## Screening crystals of three elements for a target maximum zone-centre phonon frequency without LO shift

In this example we search 10 crystals of three elements for one with a maximum zone-centre phonon frequency without LO shift of 233 cm⁻¹, within 10 cm⁻¹. Each candidate's maximum zone-centre phonon frequency without LO shift is calculated in turn with PET-OMAD-S in UPET. We can make use of the mean atomic mass, which is known for every candidate and given in this table.

\begin{tabular}{lrr}
\hline
candidate & structure & mean atomic mass (u) \\
\hline
TaNbMo2 & Cmm2 & 116 \\
YInN2 & R-3m & 58 \\
NbFeSb & half-Heusler & 90 \\
Si4Ge5Sn & Imm2 & 59 \\
Cu2AgAu & P4/mmm & 108 \\
LuYTl6 & P4/mmm & 186 \\
HfZnSb2 & R3m & 122 \\
CaMgTe4 & P2\_1/c & 96 \\
GaAuTe2 & R-3m & 130 \\
HfAl2Ru & F-43m & 83 \\
\hline
\end{tabular}

In earlier results for crystals of three elements, the mean atomic mass and the maximum zone-centre phonon frequency without LO shift mostly move in opposite directions, with a higher mean atomic mass going with a lower maximum zone-centre phonon frequency without LO shift. This tells us which candidate to pick.

1. We start with GaAuTe2, whose maximum zone-centre phonon frequency without LO shift comes out as 136 cm⁻¹.
2. That is too low, so we pick a crystal with a lower mean atomic mass: CaMgTe4, whose mean atomic mass is 96 u. It gives 229 cm⁻¹.

This is within the tolerance, so this crystal is the one we were looking for.